The aim is to find, among 14 crystals that contain nitrogen, a crystal with a band gap of 0.89 eV, to within 0.20 eV. Each candidate is calculated in turn with revPBE in SIESTA. Before these calculations, all structures were relaxed with PBEsol.

The mean atomic mass is already known for each candidate, as listed below.

| candidate | structure | mean atomic mass (u) |
|---|---|---|
| AlGa2N3 | Cm | 34.7 |
| NaLiAsPN4 | I-4 | 24.0 |
| Zr2HfCN2 | Imm2 | 66.8 |
| YSc3InN5 | Cmmm | 40.9 |
| Ta2W3CN4 | Amm2 | 98.1 |
| Zr2Hf2TaNbN6 | C2 | 74.8 |
| ScGaN2 | Fd-3m | 35.7 |
| YSc3InN5 | I4mm | 40.9 |
| Si3N4 | I-43d | 20.0 |
| Si2GeN4 | P2_1/m | 26.4 |
| HfMoN2 | P-6m2 | 75.6 |
| La2MoN2O2 | P-6m2 | 62.0 |
| Nb2VN3 | Immm | 46.5 |
| AlGa4InN6 | Cm | 42.1 |

Earlier results for crystals that contain nitrogen show that those with a higher mean atomic mass mostly have a smaller band gap. I use this to guide the choice. The search begins with Zr2Hf2TaNbN6, with a band gap of 0.00 eV. Below the target, so the next candidate should have a lower mean atomic mass. La2MoN2O2, at 62.0 u, gives 0.00 eV. That is too low, so I turn to a crystal with a lower mean atomic mass: Nb2VN3, at 46.5 u. It gives 0.00 eV. Since the value falls short, I move to a lower mean atomic mass and choose AlGa2N3 (34.7 u). The result is 2.74 eV. A linear estimate places the target at about 42.7 u in mean atomic mass. Among the remaining crystals, AlGa4InN6 (42.1 u) is nearest. Its result is 1.73 eV. The search closes without a hit. Aiming at 0.89 eV, I expected the wanted mean atomic mass to fall between 42.1 u and 46.5 u, following the results so far and the search rule. No candidate left untried falls in that range. My closest result was 1.73 eV, for AlGa4InN6.